## A screen of crystals of four elements by formation energy

The goal was to find, among 13 crystals of four elements, a crystal with a formation energy of −0.7593 eV/atom, give or take 0.1000 eV/atom. Candidates were calculated one by one with SevenNet-l3i5 in SevenNet 0.13.0. Before the search, the mean atomic mass was on hand for all candidates:

| candidate | structure | mean atomic mass (u) |
|---|---|---|
| BaSrNb2O6 | P4/mmm | 50.7 |
| KSn2BiO6 | Amm2 | 58.1 |
| TiSnPb2O6 | P4/mmm | 67.7 |
| KLiNb2O6 | C2 | 32.8 |
| BaCaZr2O6 | Imm2 | 45.6 |
| Mn2ZnCdTe4 | R3m | 99.8 |
| HfNiRuSi2 | Cccm | 78.9 |
| Zn3TeSeS | P3m1 | 72.5 |
| YScAl2O6 | P2_1/c | 28.4 |
| KNb2BiO6 | P4/mmm | 53.0 |
| ScIn3Si4O14 | C2 | 33.0 |
| TiMoCN | R3m | 42.5 |
| BaSrNF | R3m | 64.5 |

For crystals of four elements, earlier results suggested that a higher mean atomic mass usually meant a higher formation energy, so the search followed that lead.

1. The search began with KNb2BiO6, which gave −2.0266 eV/atom.
2. Too low, and the search moved to a higher mean atomic mass, choosing HfNiRuSi2 (78.9 u), which gave −0.7591 eV/atom.

This crystal met the target, and the search ended there.